### Finding the strain along [001] under uniaxial stress that gives BN (zinc blende) the wanted volume per atom

The question is at which strain along [001] under uniaxial stress the volume per atom of BN (zinc blende) reaches 5.824 Å³, within 0.006 Å³. We answer it with PBEsol calculations in the unnamed code. Runs exist for -1, 0, +1 and +2 %. Those are the only settings we can pick from.

Our first setting is +1 %, and it gives 5.897 Å³.
The value so far is too high. We know that stretching a crystal usually gives it more volume, so the next setting should lie on the side that corrects this. That points to -1 %, which gives 5.823 Å³.
Since this is within the tolerance of the target value, there is no need for another run.